Screening of crystals that contain bismuth for a target linear thermal expansion coefficient at 300 K

The aim of this search is to identify, among 14 crystals that contain bismuth, one whose linear thermal expansion coefficient at 300 K equals 11.74 ×10⁻⁶/K to within 0.60 ×10⁻⁶/K. Each candidate was calculated individually with UPET 0.3.1 at the PET-OMAD-S level.

The table below gives the shear modulus of each candidate, taken from earlier calculations.

```
candidate      structure  shear modulus (GPa)
TaSiBi            P4/nmm                   71
Sr2CaBiN          P4/mmm                   40
YNiBi       half-Heusler                   53
LaBi3         Cu3Au type                   10
BiAsO4            I4_1/a                   44
Y4BiAs3            Pm-3m                   43
CsBiSe2             R-3m                   16
YSc3Ni4Bi4         P-43m                   56
Mg6BiSb3              Cm                   18
Sc2BiSb           P4/mmm                   36
MgAgBi      half-Heusler                   14
KBi2         cubic Laves                   12
Sr2CaBi2           P-3m1                   13
BaMg2BiAs           C2/m                   27
```

For crystals that contain bismuth, earlier calculations indicate that the linear thermal expansion coefficient at 300 K is mostly smaller where the shear modulus is higher. This relation informed the order in which candidates were examined. The first calculation, for YNiBi, yields a linear thermal expansion coefficient at 300 K of 12.39 ×10⁻⁶/K. This is too high, so a crystal with a higher shear modulus was chosen next: YSc3Ni4Bi4, with a shear modulus of 56 GPa. It gives 12.03 ×10⁻⁶/K. Its value matches the target of 11.74 ×10⁻⁶/K within the tolerance, so this is the crystal being looked for.